### The biaxial strain in the (001) plane at which Mg5ZnO6 (Cmmm) reaches a chosen strain normal to the plane

We look for the biaxial strain in the (001) plane that brings the strain normal to the plane of Mg5ZnO6 (Cmmm) to -0.39 %, allowing a deviation of 0.07 %. The runs are PBEsol calculations carried out in VASP 6.6.1. Calculations are available only at -1, -0.5, +0.5 and +1 %, so the answer has to be chosen from among these settings.

The search opens with a run at +1 %, which gives -0.68 %.

The result up to now is too low. It is known that a crystal that is stretched in a plane usually gets thinner across it, so the setting should be changed in that sense, and we therefore try +0.5 %, obtaining -0.35 %. With this result inside the tolerance, the search is finished.